The task is to find the biaxial strain in the (0001) plane at which the density of Hf3V3Al6C10 (P-3m1) reaches 6.77 g/cm³, within 0.01 g/cm³. This is answered by calculations with PBEsol in Quantum ESPRESSO. Only the settings -2.25, -1.5, -0.75 and 0 % are available for the runs.

At −2.25 %, the first calculation yields 7.00 g/cm³.
The current value is too high. It is known that stretching a crystal usually lowers its density, so the search continues with −1.5 %, which yields 6.92 g/cm³.
The straight line through the two most recent results meets the target at roughly −0.09 %. At 0 %, the nearest setting available, the result is 6.78 g/cm³.
The target is thus met within the tolerance, and the search concludes after three runs.